## Searching crystals that contain nitrogen for a given band gap

Problem: from 12 crystals that contain nitrogen, find a crystal with a band gap of 1.480 eV (tolerance 0.100 eV). The band gap is computed with HSE03 in the unnamed plane-wave code for one candidate at a time. Structural relaxation preceded the calculations and was done with r2SCAN.

The mean atomic mass of each candidate is already known and listed below.

```
candidate     structure  mean atomic mass (u)
In5As2P2N           R3m                  80.0
Y4AlGaN6             Cm                  44.7
Ga3AlN4              Pm                  36.5
Al2B3P2N3            Cm                  19.0
YSc8Ga2InN12       C2/m                  36.3
La3Ti2N3O4        I-4m2                  51.5
Sc3In2N5           Immm                  43.5
Y3In2N5            Immm                  56.6
In2AsN              R3m                  79.6
Ag2HN               R3m                  57.7
AlGa2In3N6           Cm                  49.6
Al3In2N5           Immm                  38.1
```

For crystals that contain nitrogen, earlier results suggest that a higher mean atomic mass usually comes with a smaller band gap, so the choice follows that trend. First, Ga3AlN4 is calculated, with a band gap of 3.510 eV. Since the value exceeds the target, we turn to a crystal with a higher mean atomic mass, Ag2HN (57.7 u). Its result is 0.000 eV. From a linear estimate, the target corresponds to a mean atomic mass of roughly 48.8 u. We therefore calculate AlGa2In3N6, whose mean atomic mass of 49.6 u is nearest to this, and obtain 1.601 eV. The last two points, taken on a straight line, give about 50.2 u as the mean atomic mass for the target. The nearest remaining crystal is La3Ti2N3O4, at 51.5 u, and it yields 2.049 eV. The result for La3Ti2N3O4 moved away from the target, contrary to the rule of thumb. The mean atomic mass is therefore not all that determines the result. The search continues. A candidate with a higher mean atomic mass should bring the value down. The next one is Y3In2N5, whose mean atomic mass is 56.6 u, and it gives 1.577 eV. With a result this close to 1.480 eV, this crystal is the one looked for, and the search is complete.